### Finding the strain along [100] under uniaxial stress that gives Si3Ge2SnN8 (C2/m) the mean nearest-neighbour distance we want

Which strain along [100] under uniaxial stress gives Si3Ge2SnN8 (C2/m) a mean nearest-neighbour distance of 1.8659 Å, to within 0.0006 Å? We find out by calculating with LDA in SIESTA 5.4.2. The settings we can actually compute are 0, +1.2, +2.4 and +3.6 %, and that is the full list.

The first run, at 0 %, gives 1.8536 Å. Right now we are too low. Here the physics helps: stretching a crystal usually moves its atoms apart. That points us to +2.4 %, which gives 1.8628 Å. A straight line through our last two results says about +3.2 %. We pick +3.6 %, the setting nearest to it, and get 1.8658 Å. That falls inside the tolerance around the target, and we are done after three runs.